Finding the biaxial strain in the (0001) plane at which WN (P6_3/mmc) reaches a target in-plane stress

We want an in-plane stress of 10.958 GPa for WN (P6_3/mmc), within 2.000 GPa. The setting to change is the biaxial strain in the (0001) plane. All runs are PET-OMat-S calculations in UPET. The available settings are -3, -1.5, +1.5 and +3 %. Runs at any other setting are not possible.

We begin with −3 % and obtain −26.742 GPa. The last run gives a value that is too low. The next setting follows from the fact that more stretching needs more tensile stress. It is −1.5 %, and it gives −12.184 GPa. Fit a straight line to the last two points. It predicts the target at about +0.9 %. So we try +1.5 %, which gives 10.988 GPa. It is within the tolerance. So three runs were enough to reach the target.